Finding a target volume per atom among crystals that contain aluminium

The search covers 13 crystals that contain aluminium. Target: a volume per atom of 10.47 Å³, within 0.50 Å³. Each run is one PW91 calculation in SIESTA 5.4.2 for one candidate. Each candidate has a known mean atomic mass, as follows:

```
candidate           mean atomic mass (u)
Al2GaP3 (P3m1)                        36
AlBN2 (Cm)                            16
Zr2AlC (P6_3/mmc)                     55
Al2NiRh (C2/m)                        54
AlGaInAs3 (P3m1)                      73
Al2PtRh (C2/m)                        88
BaTiAl2O6 (P4/mmm)                    34
SrAl4 (I4/mmm)                        39
AlGaB2N4 (Cm)                         22
Y2Al3In3N8 (R-3m)                     45
AlGaO3 (R3c)                          29
ScAl2BN4 (Pm)                         21
AlBPN (P3m1)                          21
```

Among crystals that contain aluminium, earlier results link mean atomic mass and volume per atom: those with a higher mean atomic mass mostly have a larger volume per atom. This helps us pick. We start with AlGaB2N4. The result is 8.50 Å³. Too low. We move to a higher mean atomic mass and pick AlGaO3, whose mean atomic mass is 29 u. This gives 9.43 Å³. A straight line through the last two results reaches the target at a mean atomic mass near 37 u. The closest candidate still left is Al2GaP3 (36 u), which gives 21.21 Å³. A straight line through the last two results puts the target at a mean atomic mass of about 30 u. Of the remaining candidates, BaTiAl2O6 comes nearest (34 u). It gives 10.63 Å³. BaTiAl2O6 gives 10.63 Å³. This is within the tolerance, so the search ends here after four runs.